Matching a target density in ZrMoN2 (P-6m2) by varying the biaxial strain in the (10-10) plane

The biaxial strain in the (10-10) plane is sought at which the density of ZrMoN2 (P-6m2) reaches 8.53 g/cm³, within 0.02 g/cm³. This is answered by calculations with PBEsol in VASP. The runs are limited to -2, -1, 0, +1 and +2 %.

A first run at +2 % gives 8.15 g/cm³. The present value is too low. The side to search is set by a known relation: stretching a crystal usually lowers its density. Accordingly +1 % is used. It yields 8.24 g/cm³. A straight line through the last two results points to about -2.2 %. The closest available setting, -2 %, gives 8.53 g/cm³. This lies within the tolerance of the target. The search is finished after three runs.